# Picking a crystal by Fermi velocity from crystals that contain zirconium

Target: a Fermi velocity of 4.087 ×10⁵ m/s (tolerance 0.200 ×10⁵ m/s) among 15 crystals that contain zirconium. I run LAK in VASP on one candidate after another. The structures were relaxed beforehand with PBEsol, not with the method used here. I already have the mean atomic mass for each of them:

```
candidate	mean atomic mass (u)
ZrMoN2 (R-3m)	53.8
ZrCrN2 (P-3m1)	42.8
Zr2CO (R-3m)	52.6
ZrTiN2 (P4/mmm)	41.8
Zr2CN (P4/mmm)	52.1
ZrNbN2 (P4/mmm)	53.0
Zr2CN (R-3m)	52.1
ZrN (rock salt)	52.6
ZrWC2 (P-6m2)	74.8
ZrTaC2 (R-3m)	74.0
ZrTaN2 (P-3m1)	75.0
Zr2Ag (I4/mmm)	96.8
ZrAgTeSe (R3m)	101.4
ZrNb3 (Cmmm)	92.5
ZrWN2 (P4/mmm)	75.8
```

Among crystals that contain zirconium, a higher mean atomic mass has mostly gone with a lower Fermi velocity in earlier results, so I let the mean atomic mass guide my choice.

I start with ZrTiN2: 7.648 ×10⁵ m/s. Too high, so next a crystal with a higher mean atomic mass: ZrTaC2, at 74.0 u. It gives 8.170 ×10⁵ m/s. Against the rule of thumb, ZrTaC2 takes me further from the target. The mean atomic mass alone does not decide it, and I go on. Since the value is too high, I pick ZrAgTeSe, whose mean atomic mass is higher at 101.4 u. Result: 3.974 ×10⁵ m/s. This is the crystal sought. Search finished after three runs.